# Matching a wanted effective hole mass within crystals of space group Cm

Candidates come from a set of 9 crystals of space group Cm, and WC calculations in SIESTA 5.4.2 give the effective hole mass of each in turn until one reaches 0.20 mₑ, within 0.01 mₑ. All calculations use structures relaxed beforehand with r2SCAN. The table below collects the band gap of the candidates from earlier calculations.

```
candidate     band gap (eV)
Al2Ga3InAs6             0.5
AlGa2P3                 1.4
Y2AlGa3N6               1.7
Al2Ga3InP6              1.3
Ga3InN4                 1.0
Al2InB3As6              0.3
Cd5Te3Se2               0.5
Zn5Te3Se2               1.1
Al2InB3SbAs5            0.5
```

The search draws on earlier results for crystals of space group Cm, which show that a larger band gap mostly comes with a larger effective hole mass. First, we calculate AlGa2P3 and obtain 0.31 mₑ. To bring the result down toward the target, we choose a smaller band gap: Al2Ga3InP6 with 1.3 eV, giving 0.31 mₑ. The result lies above the target. We move to a smaller band gap and take Zn5Te3Se2 (1.1 eV), which yields 0.20 mₑ. This meets the target of 0.20 mₑ, and the search stops after three runs.